At which pressure does the mean nearest-neighbour distance of Al2BN3 (P3m1) reach 1.7053 Å, within 0.0010 Å? Calculations with PBEsol in ABINIT answer this. Only the settings 0, 3, 6, 9 and 12 GPa are available for a run, and the search stays within them.

The search begins at 0 GPa, which gives 1.7235 Å. The current result is too high. Since pressure usually brings the atoms closer together, the next run moves to 6 GPa, which gives 1.7109 Å.

A linear estimate from the last two runs puts the target near 8.7 GPa. We run the nearest available setting, 9 GPa, and obtain 1.7050 Å. That is close enough to the target of 1.7053 Å, and the search ends here.